Tuning the transverse strain of Sc2AlIn3N6 (Pm) by strain along [100] under uniaxial stress

This search determines the strain along [100] under uniaxial stress that brings the transverse strain of Sc2AlIn3N6 (Pm) to -0.28 %, within 0.06 %. Calculations use SevenNet-l3i5 and are performed in SevenNet. Runs are available only at the following settings: -2, -1, +1 and +2 %.

At -2 %, the calculated value is 0.58 %. As a crystal that is stretched in one direction usually shrinks across it, a value that is too high indicates on which side to continue. The next run uses -1 % and yields 0.29 %. From a linear estimate the target lies at about +1.0 %. At +1 %, the nearest available setting, the value is -0.29 %. The result agrees with the target of -0.28 % within the tolerance. The search is complete after three runs.